## A search of crystals that contain oxygen for a prescribed elastic constant C12

This section searches 8 crystals that contain oxygen for an elastic constant C12 of 25 GPa within 5 GPa, calculating one candidate at a time with r2SCAN+rVV10 in the unnamed code. From earlier calculations, the volume per atom of the candidates is as follows.

| candidate | volume per atom (Å³) |
|---|---|
| Ca4Sb2O (I4/mmm) | 25.2 |
| LaBiI2O2 (P4mm) | 25.4 |
| HfZnGe2O5 (P3m1) | 14.8 |
| Sr2HfGeO6 (Fm-3m) | 12.2 |
| PbSb2O6 (R3) | 14.4 |
| MgTiO3 (R3c) | 10.1 |
| Ca2ZrTiO6 (P4/mmm) | 12.6 |
| MgSiO3 (R3c) | 8.3 |

Within crystals that contain oxygen, those with a larger volume per atom have in earlier results mostly shown a lower elastic constant C12. The next candidate is chosen with this in mind. For MgSiO3, the first candidate, the calculation gives 168 GPa. Too high a result calls for a larger volume per atom. The candidate Ca4Sb2O, at 25.2 Å³, gives 26 GPa. This crystal is therefore the one sought, and the search ends.